The question is at which biaxial strain in the (0001) plane the density of states near the Fermi level of LiTi3S6 (P-3m1) reaches 0.419 states/eV per atom, within 0.005 states/eV per atom. Calculations with PBE+D3(BJ) in the unnamed plane-wave code answer it. Runs are available only at 0, +1, +2 and +3 %.

Starting at 0 %, the calculation gives 0.360 states/eV per atom. The starting setting was the most extreme one available. Its value fell short of the target. Settings on the far side do not exist, so the search moved the other way. With +1 %, the value is 0.384 states/eV per atom.

A straight line through the last two runs reaches the target at about +2.5 %. The nearest available setting is +2 %. It gives 0.417 states/eV per atom. The target of 0.419 states/eV per atom is reached within the tolerance. The search ends here after three runs.